At which strain along [001] under uniaxial stress does the volume per atom of CdTe (zinc blende) come to 34.778 Å³, within 0.009 Å³? We answer this with PET-OMat-S+D3(BJ) runs in UPET. The setup allows runs at 0, +1.2, +2.4 and +3.6 % and at no other settings.

We begin with 0 %, which yields 34.728 Å³. The current value is too low. Because stretching a crystal usually gives it more volume, the search continues with +2.4 % and gets 34.842 Å³. A straight line through the last two runs reaches the target at about +1.1 %. The nearest available setting is +1.2 %, and it gives 34.783 Å³. That is within the tolerance. The search takes three runs in total.